## Search over biaxial strain in the (001) plane for a target strain normal to the plane of CsBrF (I4/mmm)

For CsBrF (I4/mmm), the biaxial strain in the (001) plane is varied until the strain normal to the plane comes to -0.319 %, within 0.080 %. The calculations use PBE in SIESTA. Calculations are limited to -1.5, -0.75, +0.75 and +1.5 %.

The search begins at -1.5 %, which gives 0.768 %.
The current value is too high. Since a crystal that is stretched in a plane usually gets thinner across it, the next run uses -0.75 %, which gives 0.356 %.
The last two results, joined by a straight line, reach the target at about +0.48 %. At +0.75 %, the nearest available setting, the result is -0.362 %.
That meets the target of -0.319 %. Search complete.